I tried to determine the biaxial strain in the (0001) plane at which Ti3Co3SiGe2 (P-62m) reaches a density of 6.715 g/cm³, allowing a deviation of 0.005 g/cm³. All runs were done with PBE in VASP 6.6.1. My calculations are limited to the settings -1, -0.5, 0, +0.5 and +1 %.

At +0.5 %, where I began, the value came out as 6.734 g/cm³.
Because stretching a crystal usually lowers its density, and my value was too high, I tried +1 % next and obtained 6.713 g/cm³.
Since this lies within the tolerance, I took it as the final result and stopped.
If I interpolate between the runs, exactly 6.715 g/cm³ would be reached at about +0.952 %.